Which share of Ca replaced by Zn gives CaO (rock salt) a mean nearest-neighbour distance of 2.33 Å within 0.01 Å? Calculations with PBEsol in Quantum ESPRESSO answer this. Calculations are available only at 0, 25, 50, 75 and 100 %.

A first calculation at 0 % returns 2.38 Å.

Since the first run, at the extreme setting, came out too high, the search can only move in one direction. 25 % comes next and gives 2.33 Å.

With the result this close to 2.33 Å, within the tolerance, no further runs are needed. The search took two runs.